The aim here is to find the pressure at which Ga3Sb2P (P3m1) attains a lattice parameter a of 4.1172 Å, to within 0.0040 Å. The lattice parameter a is computed with r2SCAN+D3(BJ) in GPAW 26.7.0. No settings other than 0, 1.5, 3 and 4.5 GPa were considered in the runs.

We begin at 0 GPa, where the calculation yields 4.1480 Å.

The current value is too high, and the physics offers a clear guide here: pressure usually shortens the lattice parameters. Following this, the search turns to 1.5 GPa, where the value is 4.1162 Å.

The value falls within the tolerance, and the search stops here, having used two runs.